### Finding the pressure that gives MgB2 (P6/mmm) a set mean nearest-neighbour distance

Task: find the pressure at which the mean nearest-neighbour distance of MgB2 (P6/mmm) reaches 2.0078 Å within 0.0020 Å, using PET-OMAD-S calculations in UPET 0.3.1. The calculations can be run at 0, 3, 6 and 9 GPa and at no other setting.

First, at 6 GPa, the result is 1.9843 Å. The current value is too low. As pressure usually brings the atoms closer together, 3 GPa is the setting to try next. It gives 1.9966 Å. A linear estimate puts the target at about 0.3 GPa, so 0 GPa is next and gives 2.0089 Å. This is within the tolerance of the target, so the search ends.